Search over biaxial strain in the (001) plane for a target density in K2ReBr6 (Fm-3m)

We want to know the biaxial strain in the (001) plane at which K2ReBr6 (Fm-3m) has a density of 4.359 g/cm³, to within 0.010 g/cm³. The runs below were done with r2SCAN in VASP. Results can be looked up for the settings -1.2, 0, +1.2 and +2.4 %, but not for any intermediate setting.

At +2.4 %, the first run gives 4.237 g/cm³.

The value so far is too low. Since stretching a crystal usually lowers its density, the next run moves to +1.2 %, which gives 4.279 g/cm³.

From a linear estimate based on the last two runs, the target should lie at about -1.1 %. Running at -1.2 %, the closest available setting, gives 4.380 g/cm³.

The target is now bracketed by -1.2 % and +1.2 %. We continue at 0 %, between these two, which gives 4.327 g/cm³.

Neither -1.2 % nor 0 %, which are adjacent settings, gives a result within the tolerance, although 4.359 g/cm³ falls between their results. Of the two, -1.2 % is closer, with 4.380 g/cm³. A linear estimate places the crossing at about -0.7 %.